Pressure and the maximum zone-centre phonon frequency without LO shift of PbTe (rock salt)

At which pressure does the maximum zone-centre phonon frequency without LO shift of PbTe (rock salt) reach 59.9 cm⁻¹, within 0.7 cm⁻¹? This is answered by calculations with PBEsol in Quantum ESPRESSO. Calculations are available only at the following settings: 0, 0.5, 1 and 2 GPa.

Starting at 1 GPa, the calculation gives 53.2 cm⁻¹.

The result falls short of the target, but from one run alone the direction of change is unknown. A second run at 2 GPa gives 59.9 cm⁻¹. The result lies within the tolerance of the target value, and the search stops after two runs.